Target lattice parameter c of ZnHgTeS (R3m): determination of the required pressure

Sought is the pressure at which ZnHgTeS (R3m) has a lattice parameter c of 20.4776 Å, within 0.0400 Å. Calculations with PBE in VASP are used. Runs are restricted to 0, 2, 4, 6 and 8 GPa, and no other settings can be used.

A first run is made at 0 GPa, giving 20.9246 Å. It is known that pressure usually shortens the lattice parameters. With the current value too high, 2 GPa was therefore chosen next, and 20.6727 Å was obtained.

Linear estimation from the last two runs gives about 3.5 GPa. The run is made at 4 GPa, the closest available, with the result 20.4589 Å. With this, 20.4776 Å is matched within the tolerance after three runs, and the search is closed.